# Searching crystals of space group P4/mmm for a target shear modulus

To find a crystal among 14 crystals of space group P4/mmm with a shear modulus of 56 GPa to within 5 GPa, sequential PBEsol calculations were carried out in VASP.

For each candidate, the mean nearest-neighbour distance had been obtained in earlier calculations. These values are shown below.

| candidate | mean nearest-neighbour distance (Å) |
|---|---|
| Mn2GaNiN | 2.021 |
| ScPb2SbO6 | 2.159 |
| Na2HF | 2.343 |
| CaMg2SbN | 2.410 |
| La2SeS | 2.958 |
| NiPtRu2 | 2.621 |
| KLuSn2O6 | 2.160 |
| Mg2AuRh | 2.745 |
| AgInTe2 | 2.950 |
| CaCuO2 | 2.054 |
| TaWC2 | 2.197 |
| Ba4ZrHf2TiO12 | 2.200 |
| Sn2SeS | 2.927 |
| WS2O | 2.113 |

Previous results on crystals of space group P4/mmm showed the mean nearest-neighbour distance and the shear modulus mostly moving in opposite directions, those with a larger mean nearest-neighbour distance having a lower shear modulus. This guided the search.

We began with AgInTe2, which gave 26 GPa. To raise the result, we selected Mg2AuRh, whose mean nearest-neighbour distance of 2.745 Å was smaller, and obtained 55 GPa. This crystal was therefore identified as the one sought, and the search ended after two runs.